**Finding the biaxial strain in the (0001) plane that gives Ni3N (P6_322) a chosen mean nearest-neighbour distance**

At what biaxial strain in the (0001) plane does the mean nearest-neighbour distance of Ni3N (P6_322) come to 1.8843 Å, within 0.0009 Å? To answer this, we carried out PBE calculations with Quantum ESPRESSO. The setting can take only the values -2, -1, 0, +1 and +2 %, and no other values were available for the calculations.

The search begins at 0 %, with a result of 1.8814 Å. Our value is too low. We know that stretching a crystal usually moves its atoms apart, so the next setting to try is +1 %, and it yields 1.8859 Å. None of the settings reaches the target of 1.8843 Å within the tolerance. It lies between the results for the neighbours 0 % and +1 %. Of these, +1 % is closer, giving 1.8859 Å, and a straight line between the two results reaches the target at about +0.6 %.